### The volume per atom of Sn4SeS7 (R3m) as a function of strain along [0001] under uniaxial stress

Calculations with PBE, performed in VASP 6.6.1, are used to determine the strain along [0001] under uniaxial stress at which the volume per atom of Sn4SeS7 (R3m) equals 24.72 Å³ to within 0.03 Å³. Calculations are available only at the following settings: -2, -1, 0, +1 and +2 %.

The first run, at 0 %, gives 24.88 Å³.

The result up to this point is too high. Given that stretching a crystal usually gives it more volume, the setting −2 % is examined next. It gives 24.58 Å³.

Drawing a straight line through the two most recent points, one expects the target at roughly −1.1 %. The run at −1 %, the nearest available setting, gives 24.73 Å³.

This value satisfies the tolerance, and the search therefore ends.